Calculations with r2SCAN in VASP are used to find the biaxial strain in the (0001) plane at which the mean nearest-neighbour distance of Ru3SiGe4 (P3m1) matches 2.4073 Å, with a tolerance of 0.0010 Å. Runs were possible at -2.25, -1.5, -0.75 and 0 % only, and the discussion below is confined to these settings.

A first run is made at −0.75 %, yielding 2.4201 Å. At −1.5 %, the calculation gives 2.4132 Å. This setting was selected because the preceding value was too high and because stretching a crystal usually moves its atoms apart. Linear estimation from the two latest runs suggests a setting of about −2.14 %. The nearest available choice, −2.25 %, is calculated next and yields 2.4073 Å. This is sufficiently close to the target value of 2.4073 Å, and the search ends here.